The candidates are 10 crystals that contain indium. The goal is an effective electron mass of 0.546 mₑ, within 0.020 mₑ. We calculate the effective electron mass of one candidate after another, with HSE06 in the unnamed code. Earlier calculations provide the minimum direct gap. The table shows it for each candidate.

\begin{tabular}{lr}
\hline
candidate & minimum direct gap (eV) \\
\hline
LuIn3C3 (P6\_3/mmc) & 1.0 \\
La2ScInO6 (P2\_1/c) & 5.2 \\
AlInAsP (P3m1) & 1.6 \\
ScInB2O6 (R-3) & 6.3 \\
GaIn2AsP2 (Cm) & 1.2 \\
ScIn3C3 (P6\_3/mmc) & 1.1 \\
ScAlIn2O6 (C2/m) & 3.2 \\
La2ScInO6 (C2/m) & 5.9 \\
AlIn2AsP2 (Cm) & 1.7 \\
YIn3C3 (P6\_3/mmc) & 1.1 \\
\hline
\end{tabular}

The rule for crystals that contain indium is simple. A larger minimum direct gap mostly comes with a larger effective electron mass. So minimum direct gap guides the search.

Start with YIn3C3. The result is 0.125 mₑ.

The result is below the target. We pick a crystal with a larger minimum direct gap. This is ScAlIn2O6, at 3.2 eV. It gives 0.334 mₑ.

A straight line through the last two results puts the target at a minimum direct gap of about 5.3 eV. Of those left, La2ScInO6 (P2_1/c) comes nearest, with 5.2 eV. It gives 0.546 mₑ.

This crystal matches the target. The search ends.